**Screening crystals that contain zinc by formation energy**

Goal: a formation energy of -0.7903 eV/atom, within 0.0700 eV/atom, among 13 crystals that contain zinc. The formation energy comes from PBEsol calculations in VASP, one candidate at a time. Here is the mean atomic mass of each candidate, known beforehand.

<table>
<tr><th>candidate</th><th>mean atomic mass (u)</th></tr>
<tr><td>Mg2ZnSnO4 (P4/mmm)</td><td>37.09</td></tr>
<tr><td>ZnBe2Cd3S6 (P1)</td><td>51.08</td></tr>
<tr><td>ZnInSbTe (R3m)</td><td>107.39</td></tr>
<tr><td>Ca2ZnCl2O2 (I4/mmm)</td><td>35.49</td></tr>
<tr><td>Zn3Se2S (P-3m1)</td><td>64.36</td></tr>
<tr><td>Zr6ZnPt (Pm-3)</td><td>100.98</td></tr>
<tr><td>NaScZn4N4 (P2/m)</td><td>38.55</td></tr>
<tr><td>Mg3ZnS2O2 (Cmmm)</td><td>29.30</td></tr>
<tr><td>MgZn7Se8 (Pm)</td><td>69.61</td></tr>
<tr><td>Nb2ZnCdSe7 (C2)</td><td>83.31</td></tr>
<tr><td>SrTiZn6Ge3 (P-6)</td><td>67.79</td></tr>
<tr><td>ZnAl2SnO6 (P-6m2)</td><td>33.40</td></tr>
<tr><td>Zn4TeSe3 (Pmm2)</td><td>78.25</td></tr>
</table>

The choice is guided by earlier results for crystals that contain zinc. In these, crystals with a higher mean atomic mass mostly also have a higher formation energy.

First candidate: Nb2ZnCdSe7, with a formation energy of -0.4132 eV/atom. That is too high, so the next candidate should have a lower mean atomic mass: MgZn7Se8, with 69.61 u. It gives -0.7240 eV/atom. That matches the target of -0.7903 eV/atom, and the search stops after two runs.